From a set of 13 crystals that contain cadmium, a crystal with an effective hole mass of 0.209 mₑ, within 0.030 mₑ, is to be found. For this, r2SCAN calculations in VASP are carried out on one candidate after another. The following table gives, for each candidate, the band gap taken from earlier calculations.

```json
[
  {"candidate": "MgCdGeSnO6", "structure": "R3", "band gap (eV)": 2.287},
  {"candidate": "Zn3Cd3Te4SeS", "structure": "P1", "band gap (eV)": 0.744},
  {"candidate": "Cd6Te5Se", "structure": "Cm", "band gap (eV)": 1.015},
  {"candidate": "ZnCd2Te2Se", "structure": "Imm2", "band gap (eV)": 1.049},
  {"candidate": "ZnBe5Cd3Hg3S12", "structure": "P31m", "band gap (eV)": 1.203},
  {"candidate": "Cd3Se2S", "structure": "Cm", "band gap (eV)": 1.163},
  {"candidate": "Cd3Pb9Te6Se4S2", "structure": "C2/m", "band gap (eV)": 0.819},
  {"candidate": "Cd2HgSeS2", "structure": "Imm2", "band gap (eV)": 0.659},
  {"candidate": "Mg3Zn2Cd3S8", "structure": "Pm", "band gap (eV)": 2.427},
  {"candidate": "Cd4HgTe5", "structure": "I-4", "band gap (eV)": 0.802},
  {"candidate": "Cd3Pb9Te6SeS5", "structure": "Cm", "band gap (eV)": 0.894},
  {"candidate": "Mg2Zn2CdO5", "structure": "R3m", "band gap (eV)": 1.042},
  {"candidate": "CsCd4P3", "structure": "P4/mmm", "band gap (eV)": 0.772}
]
```

In earlier results for crystals that contain cadmium, the effective hole masses and band gaps mostly rise together: a larger band gap goes with a larger effective hole mass. The search draws on this.

Beginning with MgCdGeSnO6, the calculation yields an effective hole mass of 1.956 mₑ. Because the result lies above the target, the choice falls on a crystal with a smaller band gap, namely Cd2HgSeS2 (0.659 eV). The calculated value is 0.213 mₑ. This satisfies the tolerance, so the crystal is the one sought. The search required two runs in total.